At which biaxial strain in the (11-20) plane does the band gap of Li2TaSbO6 (R3) come to 3.218 eV, within a tolerance of 0.020 eV? This is established through calculations with PBEsol using Quantum ESPRESSO. For this purpose, computations are limited to the values -1.2, 0, +1.2 and +2.4 %.

A first calculation is carried out at 0 % and returns 3.128 eV.

The result lies below the target. Since one run alone does not show which way to go, a further calculation follows at +1.2 %. It yields 2.995 eV.

A straight line through the last two runs reaches the target at about −0.8 %. The nearest available setting is −1.2 %, which gives 3.215 eV.

The value falls within the accepted tolerance, which brings the search to an end after three runs.